### A screen of crystals of three elements for a target transverse speed of sound

Among 12 crystals of three elements, one with a transverse speed of sound of 3.341 km/s is sought. The tolerance is 0.060 km/s. Calculations run one by one with UPET 0.3.1 and PET-MAD-S 1.6. The table below lists one value per candidate. That value is the mean nearest-neighbour distance, taken from earlier calculations.

| candidate | structure | mean nearest-neighbour distance (Å) |
|---|---|---|
| ZrMo3N4 | P2/m | 2.19 |
| CuAuGe2 | P-3m1 | 2.54 |
| Hg5TeS4 | I-4m2 | 2.60 |
| Ta2SiGe | Pmmm | 2.59 |
| Ta3NbC4 | C2/m | 2.22 |
| Hf6CN5 | P-3m1 | 2.26 |
| GaInN2 | P3m1 | 2.00 |
| Rb4HCl3 | P4/mmm | 3.20 |
| Al2SbP | P-4m2 | 2.48 |
| Zr3Si3N8 | Pm | 1.82 |
| ScAuGe | half-Heusler | 2.70 |
| Ga5Sb3P2 | R3m | 2.48 |

For crystals of three elements, the mean nearest-neighbour distance and the transverse speed of sound tend to move in opposite directions. A larger mean nearest-neighbour distance usually means a lower transverse speed of sound. The search uses this pattern.

The first candidate is Ta2SiGe. Its transverse speed of sound comes out as 2.537 km/s. This is below the target. The next candidate should have a smaller mean nearest-neighbour distance. The choice is Hf6CN5 (2.26 Å), which gives 3.221 km/s. If the last two results are joined by a straight line, the target corresponds to a mean nearest-neighbour distance of roughly 2.20 Å. Among those not yet calculated, ZrMo3N4 (2.19 Å) is nearest, and the result is 4.486 km/s. This is above the target. The next candidate should have a larger mean nearest-neighbour distance. The choice is Ta3NbC4 (2.22 Å), which gives 3.289 km/s. This result meets the target of 3.341 km/s. The search ends with this crystal.